Finding the strain along [111] under uniaxial stress that gives BP (zinc blende) a chosen volume per atom

At which strain along [111] under uniaxial stress does the volume per atom of BP (zinc blende) reach 11.640 Å³, within 0.010 Å³? Calculations with PBEsol in VASP 6.6.1 answer this. The available settings are -1, 0, +1 and +2 %, and no others can be run.

The first run, at 0 %, gives 11.552 Å³. The current result is too low, and stretching a crystal usually gives it more volume. The search therefore continues with +2 %, which gives 11.742 Å³.

A straight line through the last two runs reaches the target at about +0.9 %. The nearest available setting is +1 %, which gives 11.646 Å³. This is within the tolerance. The search is complete.

The runs above are gathered in one table, in the order of calculation.

| strain (%) | volume per atom (Å³) |
|---|---|
| 0 | 11.552 |
| 2 | 11.742 |
| 1 | 11.646 |